For MnGa (P4/mmm), I want to know at which pressure the volume per atom equals 12.81 Å³ to within 0.05 Å³. I run VASP with r2SCAN at a series of settings to find out. Runs are possible only at 0, 3, 6 and 9 GPa, so the answer has to come from these settings.

At 0 GPa I get 13.58 Å³. The value so far was too high. Since pressure lowers the volume per atom, I moved to 6 GPa, on the side this points to, and obtained 12.90 Å³. The change was in the right direction but too small. At 9 GPa, further along, the result is 12.67 Å³. Neither 6 GPa nor 9 GPa gives a result within the tolerance, although they are neighbouring settings and the target of 12.81 Å³ lies between their results. The nearest I can get is 6 GPa, with 12.90 Å³. By a straight line between the two results, the target would be reached at about 7.2 GPa.

I have collected every run mentioned above in the following table, in the order in which I made them.

```
pressure (GPa),volume per atom (Å³)
0,13.58
6,12.90
9,12.67
```